**Searching crystals of space group P2_1 for a crystal with a given formation energy**

Our aim is a crystal with a formation energy of -0.57 eV/atom, within 0.10 eV/atom, among 11 crystals of space group P2_1. We calculate candidates one after the other with PBEsol in GPAW 26.7.0. The table below lists the mean atomic mass of each candidate, which is already known.

```
candidate  mean atomic mass (u)
Pd2TeSe3                   96.2
GaRu2Bi                   120.2
Rb2B2SeS5                  43.2
Re2SiGe                   118.3
AlNO4                      17.5
VFeSi2                     40.7
PdMoGe2                    86.9
ZrNbO4                     41.4
LaNbO4                     49.3
Co2GeSeS2                  55.6
CoPtSiGe                   88.7
```

Among crystals of space group P2_1, a higher mean atomic mass mostly goes with a higher formation energy, according to earlier results. The search uses this to pick candidates.

1. The first candidate is LaNbO4, and its formation energy comes out at -3.14 eV/atom.
2. Too low. We therefore turn to GaRu2Bi, whose mean atomic mass is higher at 120.2 u, and obtain 0.14 eV/atom.
3. The linear estimate through the last two points is a mean atomic mass of 104.9 u. The nearest candidate still open is Pd2TeSe3, with 96.2 u. The result is -0.30 eV/atom.
4. By linear estimate from the last two results, the target lies near a mean atomic mass of 81.5 u. The closest remaining candidate, PdMoGe2 at 86.9 u, gives -0.29 eV/atom.
5. This time the rule of thumb fails: PdMoGe2 moves the result away from the target. We keep in mind that mean atomic mass is not all that counts and go on. To bring the value down, we take Co2GeSeS2, a crystal with a lower mean atomic mass of 55.6 u. The result is -0.49 eV/atom.

This crystal is the one the search looks for, so it ends here.